Which of the 11 crystals of three elements has a longitudinal speed of sound of 5.24 km/s? A result within 0.10 km/s is accepted, and the longitudinal speed of sound is obtained for each candidate separately from PBEsol calculations in VASP. The following values of the volume per atom are available from earlier calculations.

```
candidate  structure  volume per atom (Å³)
TiWO4         Pmn2_1                 10.76
SnSiO4      I4_1/amd                 10.70
PdPtAs4          P-1                 19.45
YRu3B2        P6/mmm                 12.85
Nb2CN         P4/mmm                 10.74
In3P2N          P3m1                 21.90
Bi4Te2Se        R-3m                 32.30
Ba3SrS4        Pm-3m                 30.60
ZrZnCu2      Heusler                 14.39
MgZn3Se4        P3m1                 23.30
NbMnO4          Cmmm                 11.10
```

Among crystals of three elements, a larger volume per atom has mostly been found to go with a lower longitudinal speed of sound. The choice of candidates is guided accordingly. The first candidate chosen is PdPtAs4. Its longitudinal speed of sound is calculated as 4.33 km/s. The value lies below the target. A candidate with a smaller volume per atom is therefore needed, and ZrZnCu2, with 14.39 Å³, is calculated, giving 4.94 km/s. A straight line through the last two results puts the target at a volume per atom of about 11.90 Å³. Of the remaining candidates, NbMnO4 comes nearest (11.10 Å³), and it gives 6.81 km/s. If the last two results are joined by a straight line, the target corresponds to a volume per atom of roughly 13.86 Å³. Among those not yet calculated, YRu3B2 (12.85 Å³) is nearest, and the result is 6.66 km/s. On the basis of the results obtained and the rule used to guide the search, the required crystal is expected to have a volume per atom between 12.85 Å³ and 14.39 Å³. None of the candidates not yet calculated falls within this interval. The closest value found is that of ZrZnCu2, 4.94 km/s, and the search is therefore ended after four runs.